**Screening crystals that contain nickel for a target formation energy**

This search covers 12 crystals that contain nickel. The target formation energy is 0.149 eV/atom, within 0.030 eV/atom. Candidates are calculated one after the other with PBEsol in VASP. Earlier calculations give the mean nearest-neighbour distance of each candidate. The table lists them.

\begin{tabular}{lr}
\hline
candidate & mean nearest-neighbour distance (Å) \\
\hline
NiHg (P4/mmm) & 2.684 \\
CoNi6Pt (Pmm2) & 2.451 \\
Ni3Pd2PtRu2 (Pmm2) & 2.584 \\
Fe2NiPt (R3m) & 2.509 \\
Al4CoNi2Ru (Pmmm) & 2.491 \\
Ca4CoNiO6 (C2/m) & 2.011 \\
Ni3O (P6\_322) & 1.933 \\
TaNbV2Ni12 (Fmm2) & 2.453 \\
MnNi9Pt2 (P4/mmm) & 2.503 \\
NiCu4Ag3 (Pmm2) & 2.595 \\
CoNiCuRu (F-43m) & 2.477 \\
TiAl3Ni3W (R3m) & 2.469 \\
\hline
\end{tabular}

For crystals that contain nickel, earlier results link mean nearest-neighbour distance and formation energy. A larger mean nearest-neighbour distance mostly comes with a higher formation energy. The choice below follows this. Ni3O is calculated first. The formation energy is -0.082 eV/atom. The last result is too low, so the search moves to a larger mean nearest-neighbour distance. Ca4CoNiO6 (2.011 Å) gives -2.351 eV/atom. The result of Ca4CoNiO6 contradicts the rule of thumb. It lies further from the target. The mean nearest-neighbour distance is not the only factor. The search goes on. As the result falls short of the target, the next candidate should have a larger mean nearest-neighbour distance. NiHg, with 2.684 Å, yields 0.126 eV/atom. It meets the target of 0.149 eV/atom within the tolerance. The search stops after three runs.